The question considered here is the pressure at which In2TeS (Ima2) attains a density of 6.189 g/cm³, with a tolerance of 0.040 g/cm³. Calculations with r2SCAN, carried out in GPAW 26.7.0, are used to answer it. Calculations are available only at 0, 1, 2, 3 and 4 GPa.

Starting at 0 GPa, the calculation gives 5.472 g/cm³. So far the result is too low. It is known that pressure raises the density. The search therefore moves to 2 GPa, and the result there is 5.859 g/cm³. A straight line through the last two runs reaches the target at about 3.7 GPa. The nearest available setting lies at 4 GPa, where the result is 6.184 g/cm³. This lies within the tolerance, and no further runs are required.